The share of Bi replaced by Sb at which GaInBiAs (R3m) attains a specified lattice parameter c

For GaInBiAs (R3m), the question is which share of Bi replaced by Sb yields a lattice parameter c of 21.32 Å, within 0.02 Å. The answer is sought through r2SCAN+D3(BJ)-ATM calculations performed with the unnamed plane-wave code. The runs were restricted to 0, 25, 50, 75 and 100 %, and no other settings can be evaluated.

The run at 25 % returns 21.40 Å. Being too high, the result calls for a second run to establish the direction. At 75 %, the value is 21.23 Å. From the last two runs, a linear estimate puts the target at approximately 49 %. The nearest setting that can be used is 50 %, which gives 21.32 Å. The target is thereby reached within the tolerance, which ends the search after a total of three runs.